At which biaxial strain in the (0001) plane does the density of AlNi (R-3m) reach 5.715 g/cm³, within 0.010 g/cm³? Calculations with PBE in the unnamed code answer the question. Calculations are available only at -0.8, 0, +0.8 and +1.6 %.

Starting at 0 %, the result is 5.643 g/cm³.

So far the value is too low. It is known that stretching a crystal usually lowers its density, and this points to −0.8 % as the next setting. The calculation there gives 5.712 g/cm³. Since the value is now within the tolerance, no further runs are needed. The search took two runs in all.